For C (R-3m), the volume per atom depends on the biaxial strain in the (0001) plane. Using GFN1-xTB in tblite 0.8.0, we search for the biaxial strain in the (0001) plane that gives 8.919 Å³, within 0.030 Å³. Consider only -1.2, 0, +1.2 and +2.4 %, since runs at any other setting are not possible here.

A first calculation at 0 % gives 8.698 Å³.

With the value too low, the next setting is chosen on the side indicated by the fact that stretching a crystal usually gives it more volume. This is +2.4 %, and the result is 9.111 Å³.

The line through the two most recent results meets the target at roughly +1.3 %. Rounded to an available setting, this is +1.2 %, giving 8.902 Å³.

This meets the target of 8.919 Å³ within the tolerance. The search ends after three runs.